# Selection by bulk modulus within a set of crystals of space group P31m

Which of the 11 crystals of space group P31m has a bulk modulus of 44.16 GPa, within 8.00 GPa? To answer this, candidates were calculated one after another with PET-MAD-S 1.6 in UPET.

For reference, the previously calculated mean nearest-neighbour distance of each candidate is given in the table.

<table>
<tr><th>candidate</th><th>mean nearest-neighbour distance (Å)</th></tr>
<tr><td>TaNbC</td><td>2.18</td></tr>
<tr><td>Zr3Hf3CN5</td><td>2.28</td></tr>
<tr><td>Al5GaN6</td><td>1.89</td></tr>
<tr><td>TiWN</td><td>2.07</td></tr>
<tr><td>Al5GaSb6</td><td>2.67</td></tr>
<tr><td>Al5GaAs6</td><td>2.46</td></tr>
<tr><td>TaNb2V3N6</td><td>1.92</td></tr>
<tr><td>SiGe6Sn5</td><td>2.55</td></tr>
<tr><td>Al5GaP6</td><td>2.37</td></tr>
<tr><td>Al3Ga2InSb6</td><td>2.68</td></tr>
<tr><td>Mg3Zn5CdSe9</td><td>2.49</td></tr>
</table>

In previous work on crystals of space group P31m, crystals with a larger mean nearest-neighbour distance were found for the most part to have a lower bulk modulus. This observation informed the order in which candidates were examined.

For the first candidate, TaNb2V3N6, the calculation gave 231.50 GPa. The result lies above the target. The next candidate, Mg3Zn5CdSe9, has a larger mean nearest-neighbour distance (2.49 Å) and gave 53.93 GPa. Joining the last two results by a straight line gives a mean nearest-neighbour distance of approximately 2.52 Å for the target. The candidate nearest to this, SiGe6Sn5 (2.55 Å), returned 53.67 GPa. Since the value was too high, Al5GaSb6 was calculated next, its mean nearest-neighbour distance of 2.67 Å being larger. The result was 51.28 GPa. As the value lies within the tolerance, this is the crystal sought, found after four runs.